Which biaxial strain in the (010) plane gives Si3Ge3N8 (C2) the wanted volume per atom

I looked for the biaxial strain in the (010) plane at which the volume per atom of Si3Ge3N8 (C2) comes to 10.825 Å³, within 0.020 Å³, using SevenNet-l3i5 in SevenNet. Settings other than -1, 0, +1 and +2 % cannot be run.

The first setting is 0 %. The result is 10.633 Å³. The value so far is too low. Since stretching a crystal usually gives it more volume, the next run was +2 %, which gave 10.835 Å³. The result is within the tolerance. The search is finished after two runs.